We want the biaxial strain in the (001) plane at which LiAl2Rh (Heusler) has a minimum optical phonon frequency of 217 cm⁻¹, give or take 1 cm⁻¹. The runs below use PBEsol in SIESTA. The choice is limited to -1, 0, +1 and +2 %, so any answer has to be one of those.

A first calculation at −1 % comes out at 219 cm⁻¹. Too high on the first try, and that try was already at one end of the range. So the remaining candidates all lie on one side, and the next run uses 0 %, giving 214 cm⁻¹. No setting hits the target. The neighbouring settings −1 % and 0 % give results on either side of 217 cm⁻¹, but neither is within the tolerance. The closer one is −1 %, with 219 cm⁻¹. A straight line between the two results reaches 217 cm⁻¹ at about −0.6 %.